This search looks for the biaxial strain in the (001) plane at which the strain normal to the plane of Zr4Co7Ge6 (Im-3m) equals 0.632 %, to within 0.100 %. All runs are done with PET-OMat-S in UPET. The search is limited to the settings -1.6, -0.8, +0.8 and +1.6 %, since runs are possible there and nowhere else.

Starting at -1.6 %, the calculation gives 1.312 %. So far the result is too high. It is known that a crystal that is stretched in a plane usually gets thinner across it. This points to -0.8 % as the next setting, which gives 0.630 %.

This is within the tolerance, and the search ends after two runs. If one interpolates between the runs, exactly 0.632 % falls at about -0.802 %.